Screening crystals of space group P-4m2 that contain sulfur for a target band gap

Calculations with PBE in VASP were run on one candidate at a time to find which of 10 crystals of space group P-4m2 that contain sulfur had a band gap of 1.08 eV, within 0.10 eV. For each candidate, the mean atomic mass was known beforehand:

| candidate | mean atomic mass (u) |
|---|---|
| Cd4Se3S | 89.83 |
| In2S | 87.23 |
| Be3CdS4 | 33.46 |
| Mg3CdS4 | 39.20 |
| Mg3ZnS4 | 33.32 |
| MgBe2S3 | 23.08 |
| CdHgS2 | 94.28 |
| ZnCd5S6 | 68.32 |
| Zn2S | 54.27 |
| Zn4SeS3 | 54.58 |

Among crystals of space group P-4m2 that contain sulfur, a higher mean atomic mass had mostly gone with a smaller band gap in earlier results, and the choice was guided by this.

Starting with CdHgS2, the result was 0.22 eV. The value was too low. The search moved to a lower mean atomic mass with ZnCd5S6 (68.32 u), which gave 1.12 eV. The tolerance was met with this crystal, and the search ended.